The aim is to find the biaxial strain in the (0001) plane that brings the mean nearest-neighbour distance of Al5CuIr (P-6m2) to 2.640 Å, within 0.001 Å. We answer this with PBE in VASP 6.6.1. The available settings are limited to 0, +1.5, +3 and +4.5 %.

Our starting point is +3 %, with a result of 2.631 Å. This is too low, and a single run does not show which way to go, so we add a run at 0 %. It gives 2.647 Å. A straight line through the last two runs reaches the target at about +1.3 %. The nearest available setting is +1.5 %, which gives 2.640 Å. This lies within the tolerance of the target, and the search ends here.